At which share of Zr replaced by Hf does the lattice parameter a of ZrN (NiAs type) reach 3.153 Å, to within 0.001 Å? Calculations with PBEsol in VASP answer this. The available settings are 0, 5.56, 12.5 and 25 %, and no others.

The search begins at 5.56 %, which gives 3.160 Å.
Too high. The direction is not yet known, so a second run is made at 0 %. It gives 3.165 Å.
A straight line through the last two runs reaches the target at about 13.3 %. The nearest available setting, 12.5 %, gives 3.159 Å.
On a linear estimate the target lies at about 25.0 %. The nearest setting that can be used is 25 %. It gives 3.153 Å.
This lies close enough to the target of 3.153 Å, and the search stops after four runs.